**The thickness of a film with (10-10) faces at which GaAs (wurtzite) reaches a given electron affinity**

The runs below search for the thickness of a film with (10-10) faces that gives GaAs (wurtzite) an electron affinity of 3.58 eV, allowing 0.01 eV either way. They were done with HSE06@PBE in GPAW 26.7.0. Structural relaxation was done beforehand with PBEsol, and the values here were calculated on those structures. Calculations exist at 3.5, 6.9, 10.4 and 13.8 Å. Settings in between were not run.

The first run, at 3.5 Å, gives 3.20 eV. The first run used a setting at one end of the available range, and its value came out too low. Only settings on one side of it remain, so the next run uses 6.9 Å. It gives 3.55 eV.

The result came closer to the target but did not reach it, so the search continues to 13.8 Å. There the result is 3.70 eV. Since the results at 6.9 Å and 13.8 Å lie on either side of the target, a run is made at 10.4 Å in between. The result is 3.58 eV. The result is within the tolerance, so the search stops here.